Which of 10 crystals with the rock-salt structure has a cohesive energy of 3.968 eV/atom, within 0.090 eV/atom? We calculate the cohesive energy one candidate at a time with AFQMC in the unnamed plane-wave code. For each candidate, the volume per atom from earlier calculations is as follows.

| candidate | volume per atom (Å³) |
|---|---|
| CaO | 13.866 |
| PbTe | 33.670 |
| MgSe | 20.225 |
| MgS | 17.444 |
| MgO | 9.323 |
| PbS | 25.880 |
| CdS | 19.878 |
| BaO | 21.206 |
| SrO | 17.114 |
| BeO | 5.954 |

For crystals with the rock-salt structure, earlier results mostly pair a larger volume per atom with a lower cohesive energy. Candidates are picked with this in mind.

Starting from MgO, the calculated cohesive energy is 5.183 eV/atom.

With the result too high, we turn to MgS, which has a larger volume per atom (17.444 Å³). Result: 4.021 eV/atom.

Here the search ends, since this is the crystal that was looked for.